Goal: a change in volume per atom of -21.92 % for K2WO4 (C2/m), within 0.04 %, by choosing the pressure. Method: PBEsol, run in VASP 6.6.1. Only the settings 3, 6, 9 and 12 GPa are open to us.

The search starts at 6 GPa, which gives -14.34 %. We are above the target. To learn the direction, a second run is needed. At 9 GPa it gives -21.84 %.

The direction was correct. The step was too short. At 12 GPa, further along, the value is -22.03 %. The search ends without a match. Settings 9 GPa and 12 GPa sit next to each other. Their results enclose -21.92 %. Neither is close enough. The best run is 9 GPa, giving -21.84 %. A linear estimate places the target at about 10.3 GPa.